A crystal is sought among 9 crystals of three elements whose longitudinal speed of sound lies within 0.20 km/s of 2.76 km/s. The candidates are calculated in turn with SevenNet-l3i5, run in SevenNet 0.13.0. The volume per atom of each candidate is known from earlier calculations and is listed below.

\begin{tabular}{lrr}
\hline
candidate & structure & volume per atom (Å³) \\
\hline
BaRuBi2 & I4/mmm & 32.47 \\
LaTiGe2 & Cmcm & 22.08 \\
TaNb2In & P2/m & 19.49 \\
Hf5CN4 & R-3m & 11.86 \\
Hf3InN4 & Pm-3m & 12.06 \\
CoNiB2 & P2\_1/m & 7.95 \\
Ga2Pd3Sn2 & Cm & 19.40 \\
Ti4P2C & P-62m & 13.69 \\
LiAlTe2 & R-3m & 24.92 \\
\hline
\end{tabular}

For crystals of three elements, earlier results suggest that a larger volume per atom usually comes with a lower longitudinal speed of sound, so the choice follows that trend. The search begins with Ti4P2C, and the result is 7.48 km/s. Since the value exceeds the target, we turn to a crystal with a larger volume per atom, BaRuBi2 (32.47 Å³). Its result is 2.79 km/s. Since this value is within the tolerance of the target, the crystal is the one sought, found after two runs.